Step by step: reaching a chosen density in Al7Cu (C2/m) by changing the pressure

At which pressure does the density of Al7Cu (C2/m) reach 3.38 g/cm³, within 0.01 g/cm³? We answer this with calculations using MACE-MPA-0 in MACE. Runs are available at 0, 1.5, 3 and 6 GPa and at no other settings.

The first run, at 0 GPa, gives 3.32 g/cm³. Our current value is too low. Because pressure raises the density, the next run uses 3 GPa, and the result is 3.44 g/cm³. The straight line through our last two points crosses the target near 1.5 GPa. Running at 1.5 GPa, the closest setting, gives 3.38 g/cm³. This result is close enough to the target, so the search stops after three runs.